At which pressure does the volume per atom of ReMoS4 (R3m) reach 16.88 Å³, within 0.06 Å³? Calculations with vdW-DF-cx in SIESTA answer this. We can run at 0, 1.5, 3 and 4.5 GPa. No other settings are possible.

The search begins with a run at 4.5 GPa, which gives 16.18 Å³.
The current value is too low. The next setting follows from physics, because pressure lowers the volume per atom. We choose 1.5 GPa. It yields 16.84 Å³.
This is within the tolerance of the target, 16.88 Å³. The search ends here, after two runs.